Which of the crystals of four elements has the wanted band gap

Among 10 crystals of four elements, one with a band gap of 2.03 eV, within 0.10 eV, is wanted. Calculations with B3PW91 in VASP treat one candidate at a time. The structures used here come from an earlier relaxation with r2SCAN. For each candidate, the mean atomic mass is known in advance, as listed below.

```
candidate	structure	mean atomic mass (u)
Ga2CuAgO4	P-6m2	47
Sr2SiGeN4	I-4	41
Al2CuAgO4	P-6m2	36
Cu2ZnSnSe4	I-42m	78
SiGeSn2O8	I-4m2	39
Zn2Cd2TeS3	R3m	72
ZnGaNO	Pmc2_1	41
In2CuAsTe2	I-4m2	104
CuAgBi2O4	P-6m2	82
CdCu2SnTe4	I-42m	109
```

Among crystals of four elements, a higher mean atomic mass has in earlier results mostly gone together with a smaller band gap. The search draws on this tendency.

For Sr2SiGeN4, the first candidate, the calculation yields 5.08 eV. Since the value is too high, the next candidate should have a higher mean atomic mass. For In2CuAsTe2 (104 u), the result is 0.77 eV. A linear estimate gives a mean atomic mass of about 86 u for the target. Of the candidates left, CuAgBi2O4 lies closest, at 82 u. It gives 1.96 eV. This value is close enough to the target of 2.03 eV. The search among the crystals ends here.